Problem: at which biaxial strain in the (0001) plane does the density of Cd5HgSe4S2 (P3m1) reach 5.450 g/cm³, within 0.007 g/cm³? Calculations with PBE in VASP answer this. Only the following settings are available: 0, +0.8, +1.6 and +2.4 %.

The first run, at 0 %, gives 5.504 g/cm³.

So far the result is too high, and stretching a crystal usually lowers its density. This points to +0.8 % as the next setting. It gives 5.454 g/cm³.

Here the result meets the target of 5.450 g/cm³ within the tolerance, and the search is finished.